## Search over thickness of a film with (010) faces for the mean nearest-neighbour distance of WMo2C3 (Cm)

Sought: the thickness of a film with (010) faces that gives WMo2C3 (Cm) a mean nearest-neighbour distance of 2.113 Å ± 0.002 Å. Method: PET-OMat-S. Program: UPET 0.3.1. Calculations are available only at 4.3, 5.8, 7.2 and 8.7 Å.

At 8.7 Å, the calculation yields 2.122 Å. Run 1 was placed at a boundary setting and returned a value above the target. All remaining candidates lie on one side of it. The next run, at 5.8 Å, returned 2.085 Å. Runs at 5.8 Å and 8.7 Å enclose the target. The intermediate setting 7.2 Å gives 2.113 Å. This is within the tolerance of the target, and the search ends.